### Searching crystals that contain nitrogen for a target minimum direct gap

This search looks for a minimum direct gap of 1.3 eV, within 0.1 eV, among 11 crystals that contain nitrogen, calculating one candidate at a time with WC in SIESTA 5.4.2. Structures come from a prior relaxation with PBEsol. Each candidate's mean atomic mass is known in advance and listed below.

```
candidate,mean atomic mass (u)
YAl4BN6 (P3m1),24.3
Sc2InN3 (P3m1),41.1
Sc5InN6 (P2/m),35.3
ScGaN2 (R-3m),35.7
YScGaInN4 (P2/m),46.8
AlB2N3 (I-4m2),15.1
Sc3InN4 (R-3m),38.2
GaInN2 (P3m1),53.1
CaPCN (R3m),24.3
Mg6SbPN2 (P4/mmm),32.7
Sc2AlN3 (P-3m1),26.5
```

In earlier results for crystals that contain nitrogen, those with a higher mean atomic mass mostly have a smaller minimum direct gap. The choice of candidate follows this trend.

The search starts with YAl4BN6, which gives 2.0 eV.

The value exceeds the target, which points to a higher mean atomic mass. Mg6SbPN2, with 32.7 u, gives 1.3 eV.

This is the crystal the search was looking for.